Find, with r2SCAN in the unnamed code, the share of Au replaced by In that gives Au (bcc) a lattice parameter a of 3.30 Å within 0.01 Å. The calculations can be run at 0, 25, 50, 75 and 100 % and at no other setting.

Start at 0 %, which gives 3.28 Å. Since the first run, at an end setting, already gave a value that is too low, only one side is left. Next: 25 %, giving 3.33 Å. Neither 0 % nor 25 %, adjacent settings whose results straddle 3.30 Å, is within the tolerance. The nearer result is that of 0 %, 3.28 Å, and interpolating between the two gives roughly 10 %.